### Adjusting pressure to reach a chosen change in volume per atom in MgCdC12 (P6/mmm)

I wanted to find the pressure at which the change in volume per atom of MgCdC12 (P6/mmm) reaches -20.459 %, within 0.600 %, using PBEsol calculations in VASP 6.6.1. Only the settings 5, 10, 15 and 20 GPa are open to me for calculations.

I began with a run at 10 GPa, which gave -16.433 %.

With the value too high and only one run done, I chose 20 GPa as a probe. It gave -23.695 %.

The linear estimate from the two latest runs is 15.5 GPa. Taking the nearest setting, 15 GPa, I obtained -20.317 %.

The result lies within the tolerance of the target, so no further runs are needed.